Which of 12 crystals of space group P-43m has a band gap of 1.08 eV, within 0.07 eV? The band gap is calculated for one candidate at a time with WC in Elk. The crystal structures had previously been relaxed with r2SCAN.

The known mean atomic masses of the candidates are as follows.

```
candidate  mean atomic mass (u)
Ge5C3                        50
Al3GaP4                      34
Zn4SeS3                      55
Cd4Se3S                      90
AlGa3P4                      45
Zn3CdS4                      55
Cu4I3Cl                      84
Cu4ICl3                      61
Be4SeS3                      26
In4SbAs3                    101
AlIn3P4                      62
ZnCd3S4                      66
```

For crystals of space group P-43m, earlier calculations indicate that the band gap is mostly smaller where the mean atomic mass is higher. The selection of candidates follows this trend.

The first candidate is In4SbAs3, with a band gap of 0.00 eV.

The result falls short of the target. The next candidate is therefore ZnCd3S4, whose mean atomic mass is lower at 66 u, and it yields 1.11 eV.

ZnCd3S4 meets the target with 1.11 eV, after two runs.